# Finding the biaxial strain in the (001) plane that gives LiCl (rock salt) a chosen minimum direct gap

The aim is to find the biaxial strain in the (001) plane at which LiCl (rock salt) has a minimum direct gap of 7.20 eV, to within 0.02 eV. Each trial setting is calculated with r2SCAN using Quantum ESPRESSO. The atomic positions and cell shapes had already been relaxed with PBEsol, not with the method used for these calculations. Runs are available at 0, +1.2, +2.4 and +3.6 % and at no other settings.

A first calculation at 0 % returns 7.39 eV. With the first run at a limit of the range and its value too high, the remaining choices all lie on one side. The run at +1.2 % yields 7.27 eV. At +2.4 %, the available setting closest to the linear estimate of +1.9 % from the last two runs, the result is 7.15 eV. We therefore have to stop without a setting that meets the target. The results for +1.2 % and +2.4 % bracket the target of 7.20 eV, but both miss the tolerance. +2.4 % comes closest, giving 7.15 eV. A straight line between the two results crosses the target at about +1.9 %.